This workflow looks for the share of W replaced by Mo that brings the lattice parameter a of WO3 (P4/ncc) to 5.194 Å, allowing a deviation of 0.006 Å, and answers the question with HSE06 calculations in the unnamed code. No runs can be made between the listed settings, which are 0, 25, 50, 75 and 100 %.

The initial run is made at 0 % and returns 5.248 Å. With the starting setting at the edge of what is available and its result above the target, the search can only proceed in one direction. It moves to 50 %, where the calculation returns 5.193 Å. This meets the target within the allowed tolerance, and the search ends with two runs in total. An interpolation between the calculated points places the exact value of 5.194 Å at about 49.1 %.